Biaxial strain in the (0001) plane as a control parameter for the Fermi velocity of MnFe2 (CdI2 type)

For MnFe2 (CdI2 type), the biaxial strain in the (0001) plane required to bring the Fermi velocity to 3.052 ×10⁵ m/s, within 0.009 ×10⁵ m/s, was established by a series of r2SCAN calculations with VASP. Runs can be performed only at the settings -4.5, -3, -1.5 and 0 %, and no intermediate values are accessible.

A value of 2.972 ×10⁵ m/s resulted from the initial run at 0 %.

The first run was performed at an end of the range of settings and fell short of the target. The remaining candidates therefore lay on one side only, and the calculation was repeated with −1.5 %, giving 3.028 ×10⁵ m/s.

A further step in the same direction was taken to −3 %, because the previous one had fallen short. This gave 3.073 ×10⁵ m/s.

No setting was found that meets the tolerance. The results for −3 % and −1.5 %, two neighbouring settings, lie on either side of 3.052 ×10⁵ m/s. With 3.073 ×10⁵ m/s, −3 % comes closest. Interpolating linearly between the two results gives an estimate of about −2.3 %.

The following table collects every run described in this section, in the sequence in which it was carried out.

| strain (%) | mean Fermi velocity (×10⁵ m/s) |
|---|---|
| 0 | 2.972 |
| −1.5 | 3.028 |
| −3 | 3.073 |